Which of 11 crystals of space group P-4m2 has a minimum direct gap of 0.90 eV, within 0.10 eV? The minimum direct gap is calculated one candidate at a time with r2SCANh in VASP. Structures were taken from an earlier relaxation with PBEsol. For each candidate, the mean atomic mass is known in advance. The values are:

```
candidate  mean atomic mass (u)
GaInP2                       62
HfSnO4                       60
ZnCdO2                       52
HfTiO4                       48
GaInN2                       53
GaInAs2                      84
ScInN2                       47
Zn2SeS                       60
HgCdTe2                     142
HgCdSe2                     118
HfGeO4                       53
```

Among crystals of space group P-4m2, earlier results link a higher mean atomic mass to a smaller minimum direct gap in most cases. We use this to choose. The search begins with HfSnO4. The calculated minimum direct gap is 3.53 eV. To bring the value down, a crystal with a higher mean atomic mass is chosen. This is HgCdTe2 (142 u), which gives 0.83 eV. This crystal matches the target. No further candidates are needed.